## Finding the strain along [100] under uniaxial stress that gives CoIrSi2 (P2_1) a chosen volume per atom

Runs with PBEsol in VASP are used to find the strain along [100] under uniaxial stress that brings the volume per atom of CoIrSi2 (P2_1) to 11.933 Å³, within 0.006 Å³. The choice is limited to -2, -1, 0, +1 and +2 %, since runs are possible only there.

The search starts at 0 %, which gives 11.996 Å³.

So far the result is too high, and stretching a crystal usually gives it more volume. The search therefore continues with -2 %, giving 11.936 Å³. The search therefore ends, since the result is within the tolerance.